## Adjusting biaxial strain in the (0001) plane to reach a target in-plane stress in Pt2SnS6 (P-31m)

At which biaxial strain in the (0001) plane does Pt2SnS6 (P-31m) have an in-plane stress of -3.943 GPa, to within 0.400 GPa? Calculations with rev-vdW-DF2 in CP2K are used to answer this. The available settings are -2, -1, +1 and +2 %, and runs at settings in between are not possible.

A first run at +2 % comes out at 3.421 GPa. The value so far is too high. Because more stretching needs more tensile stress, the next run uses -1 %, which gives -1.834 GPa. A straight line through the last two runs reaches the target at about -2.2 %. The nearest available setting is -2 %, which gives -3.747 GPa. Here the result falls within the tolerance around the target -3.943 GPa, and the search ends.